# Picking from crystals of three elements a crystal with the right minimum direct gap

Here is the search for a minimum direct gap of 2.16 eV, within 0.20 eV, among 16 crystals of three elements. The minimum direct gap was calculated for one candidate at a time, with HSE06 in the unnamed plane-wave code. The crystal structures themselves come from an earlier relaxation with PBEsol. We already have the mean atomic mass for all of them, as listed here.

\begin{tabular}{lr}
\hline
candidate & mean atomic mass (u) \\
\hline
TiSn3O8 (I-42m) & 44.3 \\
RbMgF3 (cubic perovskite) & 33.4 \\
NaInSe2 (R-3m) & 73.9 \\
MgRh2O4 (spinel) & 42.0 \\
V3In3N8 (P-6) & 43.5 \\
Ga3Sb2P (I-4m2) & 80.6 \\
Ti3PbO8 (Cmmm) & 39.9 \\
TiGeO3 (P4mm) & 33.7 \\
GeSnO4 (Pmmm) & 42.6 \\
HfTiO4 (P4/mmm) & 48.4 \\
Mg3CdO4 (Pm) & 31.2 \\
OsAsS (P2\_1/c) & 99.1 \\
Sc6GaN7 (C2/m) & 31.3 \\
Na3VO4 (I-42m) & 23.0 \\
MgZnO2 (C2/m) & 30.4 \\
KTlTe (Pnma) & 123.7 \\
\hline
\end{tabular}

I chose candidates with one trend in mind: in earlier results for crystals of three elements, those with a higher mean atomic mass tend to have a smaller minimum direct gap.

1. For Ti3PbO8, the first candidate, the minimum direct gap came out as 2.51 eV.
2. Too high, so I moved to a crystal with a higher mean atomic mass, namely TiSn3O8 (44.3 u), which gave 3.65 eV.
3. With TiSn3O8 the search went backwards, despite the rule of thumb, so the mean atomic mass evidently isn't everything. Being above the target, this pointed towards a higher mean atomic mass, so I took NaInSe2 next, with a mean atomic mass of 73.9 u, and got 2.14 eV.

So this is the crystal in question, and the search ended after three runs.